## A survey of crystals that contain phosphorus in pursuit of a target product of resistivity and mean free path

Here, 11 crystals that contain phosphorus are candidates for a product of resistivity and mean free path of 10.487 ×10⁻¹⁶ Ω m², with a tolerance of 0.400 ×10⁻¹⁶ Ω m². Their products of resistivity and mean free path are calculated singly with PBEsol, run in the unnamed code, until one fits.

Previous calculations have established the Fermi velocity of all the candidates, which are summarised in the table below.

| candidate | structure | mean Fermi velocity (×10⁵ m/s) |
|---|---|---|
| HfTiPC | P3m1 | 3.003 |
| VP | NiAs type | 2.423 |
| AlAsPN | Pmm2 | 6.209 |
| InP | rock salt | 7.479 |
| Ga2AsP | R-3m | 8.300 |
| HfMoPC | P3m1 | 3.198 |
| In2AsP | R-3m | 7.139 |
| ZrP2 | P6/mmm | 7.112 |
| WP | WC type | 6.889 |
| InBP2 | R-3m | 9.599 |
| Al2SbP | R-3m | 8.783 |

For crystals that contain phosphorus, earlier work suggests a general tendency: where the Fermi velocity is higher, the product of resistivity and mean free path is mostly smaller. The search makes use of this.

The first candidate is HfMoPC, whose product of resistivity and mean free path comes out as 17.905 ×10⁻¹⁶ Ω m².

Since the value is too high, the next candidate should have a higher Fermi velocity. ZrP2, with 7.112 ×10⁵ m/s, gives 6.622 ×10⁻¹⁶ Ω m².

The target should lie near a Fermi velocity of 5.771 ×10⁵ m/s, by a straight line through the last two results. AlAsPN has 6.209 ×10⁵ m/s, the nearest value left. The calculation gives 22.047 ×10⁻¹⁶ Ω m².

A linear estimate from the last two results gives a Fermi velocity of about 6.886 ×10⁵ m/s. WP is nearest among those left. Its Fermi velocity is 6.889 ×10⁵ m/s, and it gives 10.245 ×10⁻¹⁶ Ω m².

The result identifies this crystal as the one sought, which concludes the search.